### Crystals that contain lithium screened for a target minimum direct gap

There are 12 crystals that contain lithium to choose from. We look for one with a minimum direct gap of 2.00 eV, within 0.20 eV. The minimum direct gap is calculated with PBE in FLEUR, one candidate at a time. The mean atomic mass is already known for each candidate. The table lists it.

| candidate | mean atomic mass (u) |
|---|---|
| NaLiV2O4 (P-3m1) | 24.48 |
| NaLiNb2O4 (P-3m1) | 34.97 |
| Li4InAg3S4 (P-43m) | 49.54 |
| Ba2Li2Mg2O5 (P-3m1) | 37.92 |
| Na5LiF6 (C2/m) | 19.66 |
| NaLiTa2O4 (P-3m1) | 56.98 |
| LiTi2SbS6 (R3) | 41.68 |
| LiAuTe (Fddd) | 110.50 |
| LiAuS (Fddd) | 78.66 |
| Li6BiAs (P4/mmm) | 40.69 |
| Li2AlGaO4 (C2/m) | 21.82 |
| LiAg2SbI6 (P4/m) | 110.58 |

The choice is guided by earlier results for crystals that contain lithium. In those, the mean atomic mass and the minimum direct gap mostly move in opposite directions. A higher mean atomic mass therefore points to a smaller minimum direct gap. First comes LiAuTe. The calculated minimum direct gap is 1.67 eV. The last result is too low. We therefore try LiAuS, whose mean atomic mass of 78.66 u is lower. This gives 1.56 eV. Against the rule of thumb, LiAuS moved the result away from the target. So the mean atomic mass does not explain everything. The search continues. We are below the target. Next is Li4InAg3S4, with a lower mean atomic mass of 49.54 u. Its result is 1.12 eV. The value for Li4InAg3S4 is further from the target than before. The mean atomic mass alone does not decide the outcome. We keep searching. We are below the target. Next is Ba2Li2Mg2O5, with a lower mean atomic mass of 37.92 u. Its result is 2.13 eV. The value agrees with 2.00 eV within the tolerance. So this crystal is the one we wanted.